Using PET-MAD-S 1.6+D3(BJ) in UPET, we look for the pressure that brings the mean nearest-neighbour distance of RbN3 (P4/mmm) to 1.610 Å, within 0.004 Å. The set of possible runs is fixed: 0, 4, 8 and 12 GPa.

The first run, at 0 GPa, gives 1.650 Å. The value so far is too high. Since pressure usually brings the atoms closer together, the next run moves to 4 GPa, which gives 1.610 Å. This meets the target of 1.610 Å within the tolerance, so no further runs are needed.